We searched 14 crystals of space group P3m1 that contain phosphorus for one with a density of 4.81 g/cm³, within 0.10 g/cm³. Each candidate was calculated in turn with r2SCAN in VASP 6.6.1.

The table lists the mean atomic mass of each candidate, which was already known.

| candidate | mean atomic mass (u) |
|---|---|
| Al2GaAs2P | 51 |
| Ga6AsPN4 | 48 |
| Ga2AsP | 61 |
| InB5Sb4P2 | 60 |
| Al4SbAs2P | 51 |
| Ga5InP6 | 54 |
| BaMg2AsP | 58 |
| GaB2P3 | 31 |
| AlGaTlP3 | 66 |
| AlGaAsP | 51 |
| Ta2WMoP4 | 96 |
| Al5GaP6 | 33 |
| RhPbAsP | 104 |
| In6AsP2N3 | 72 |

We guided the choice by a trend seen in earlier results for crystals of space group P3m1 that contain phosphorus. Those with a higher mean atomic mass mostly show a higher density.

The first candidate is Al5GaP6. Its density is 2.64 g/cm³. To raise the result, we chose Ga5InP6, whose mean atomic mass is higher (54 u). This gives 4.25 g/cm³. A straight line through the last two results points to a mean atomic mass near 61 u. The nearest candidate left is Ga2AsP (61 u), and it gives 4.74 g/cm³. This crystal meets the target of 4.81 g/cm³, and the search ends.